## The biaxial strain in the (0001) plane at which Ti (hcp) reaches a set in-plane stress

Runs with MEAM in LAMMPS are used to find the biaxial strain in the (0001) plane at which Ti (hcp) reaches an in-plane stress of −2.1 GPa. A deviation of up to 0.2 GPa is accepted. Calculations are available only at -1, -0.5, +0.5 and +1 %.

A first calculation at −0.5 % yields −1.1 GPa. A result that is too high calls for a change of setting. The change is chosen because more stretching needs more tensile stress. −1 % is taken next. It yields −2.2 GPa. The result at −1 %, −2.2 GPa, meets the target. No further run is needed. An exact value of −2.1 GPa corresponds to about −0.955 %, by interpolation between the runs.